Which of 10 point defects in crystals that contain arsenic has a change in volume per atom of 0.880 %, give or take 0.090 %? To answer this, we calculate the change in volume per atom of one candidate after another, using r2SCAN in the unnamed code. Earlier calculations already give the distance to the site's neighbours for each candidate, as listed in the following table.

| candidate | crystal structure | defect | mean distance to neighbours (Å) |
|---|---|---|---|
| Ga2In5As5P2 | R3m | Cd-doped, cell of 56 atoms | 2.57 |
| In5As2P2N | R3m | 25% Se | 2.73 |
| Al6SbAs5 | P3m1 | Hg-doped, cell of 48 atoms | 2.61 |
| Ga2AgAsSe2 | I-4m2 | Zn-doped, cell of 30 atoms | 2.45 |
| Al2InSbAs2 | P3m1 | 11.1% Se | 2.66 |
| Al2In2SbAs3 | Pmm2 | Se-doped, cell of 32 atoms | 2.67 |
| InAs | zinc blende | 3.7% Re | 2.42 |
| Ga4SbAsP2 | R3m | Si-doped, cell of 32 atoms | 2.36 |
| AlIn5As6 | Cm | Sn-doped, cell of 24 atoms | 2.65 |
| Ga3In4AsP6 | Cm | C-doped, cell of 28 atoms | 2.14 |

Earlier results for point defects in crystals that contain arsenic show that those with a larger distance to the site's neighbours mostly have a larger change in volume per atom, and we use this to guide the choice of candidates.

The first candidate is InAs with 3.7% Re, and the calculation gives −0.650 %. The result lies below the target. Following the rule of thumb, we pick a crystal whose distance to the site's neighbours is larger, namely Hg-doped Al6SbAs5 (2.61 Å), and obtain 0.671 %. A straight line through the last two results puts the target at a distance to the site's neighbours of about 2.64 Å. Nearest remaining: Sn-doped AlIn5As6 (2.65 Å), which gives 1.429 %. After three runs, the search ends without a match. Judging by the results so far and the rule that guided the search, the crystal we want should have a distance to the site's neighbours between 2.61 Å and 2.65 Å, yet none of the untried candidates falls in that range. The closest result was that of Hg-doped Al6SbAs5, at 0.671 %.